### Search among crystals that contain sodium for a given shear modulus

Target for this search: a shear modulus of 20.4 GPa, within 3.0 GPa, among 10 crystals that contain sodium. The candidates are calculated one by one with SevenNet-0 in SevenNet. For each candidate, the formation energy is available from earlier work and is summarised here.

```
candidate            formation energy (eV/atom)
NaBiO3 (C2/m)                           -1.1816
Na2PrTe2F (Cmmm)                        -1.6816
BaNa3LuSe4 (P-43m)                      -1.2412
NaTa2Ag3Sb2O12 (R3)                     -1.6505
Na4Ta3NbO12 (Im-3m)                     -2.6092
Na2YTe2F (Cmmm)                         -1.6807
Na6IBrO2 (P4/mmm)                       -1.3775
NaLiZn3Te4 (P-43m)                      -0.5791
Na2Li2SeS (R3m)                         -1.1172
NaInF4 (R-3m)                           -2.5709
```

Previous results for crystals that contain sodium point to an opposing tendency, namely that a higher formation energy mostly accompanies a lower shear modulus. This informs the choice. For Na2PrTe2F, the first candidate, the calculation gave 15.2 GPa. The result falls short of the target. The next candidate is therefore NaInF4, whose formation energy is lower at -2.5709 eV/atom. Its result was 21.8 GPa. This identifies the crystal in question, and no further candidates were examined.